Target: a bulk modulus of 45.5 GPa, within 5.0 GPa, among 10 crystals that contain tin. Each candidate is calculated in turn using SevenNet-0 in SevenNet 0.13.0. The table sets out the mean nearest-neighbour distance of every candidate, as known from earlier calculations.

| candidate | structure | mean nearest-neighbour distance (Å) |
|---|---|---|
| ZnSnO3 | R3c | 2.036 |
| SnPb3Te4 | P4/mmm | 3.244 |
| Ni2AuSn3 | P6_3/mmc | 2.598 |
| BaSrHfSnO6 | R-3m | 2.247 |
| Hf2GeSnO8 | Pmmn | 1.996 |
| Ba4ZnCdSn2 | R-3m | 3.615 |
| Ge3Sn3N8 | P-6 | 1.915 |
| AgAu2Sn3 | R-3c | 2.889 |
| V6GeSn | Pm-3 | 2.398 |
| Si4Ge2SnC3 | R3m | 2.082 |

The choice is guided by earlier results for crystals that contain tin: where the mean nearest-neighbour distance is larger, the bulk modulus is mostly lower.

1. First comes ZnSnO3. Its bulk modulus is 169.2 GPa.
2. As the value is above the target, SnPb3Te4 is chosen next for its larger mean nearest-neighbour distance of 3.244 Å. It yields 38.3 GPa.
3. Below target. Next is AgAu2Sn3, whose mean nearest-neighbour distance is smaller, at 2.889 Å. It returns 68.6 GPa.

Search closed without a match. On the results so far and the rule guiding the search, the wanted crystal should have a mean nearest-neighbour distance between 2.889 Å and 3.244 Å, but none of the untried candidates falls within that range. The nearest result was that of SnPb3Te4, at 38.3 GPa.